At which pressure does the band gap of MgCdS2 (R-3m) reach 2.070 eV, within 0.006 eV? Calculations with r2SCAN+D3(BJ) in VASP 6.6.1 answer this. We can compute the crystal only at 0, 4, 8 and 12 GPa.

Starting at 0 GPa, we get 1.957 eV. No setting lies past the first one, and that first run gives a value that is too low. The search therefore turns to the remaining side and tries 4 GPa, which produces 2.005 eV. A linear estimate places the target around 9.4 GPa. We take the nearest setting, 8 GPa, and obtain 2.041 eV. A linear estimate from the last two results points to about 11.2 GPa. We run the closest setting, 12 GPa, and get 2.070 eV. That is within the tolerance, so the search stops here.

Here are all the runs, in the order they were made.

```
pressure (GPa),band gap (eV)
0,1.957
4,2.005
8,2.041
12,2.070
```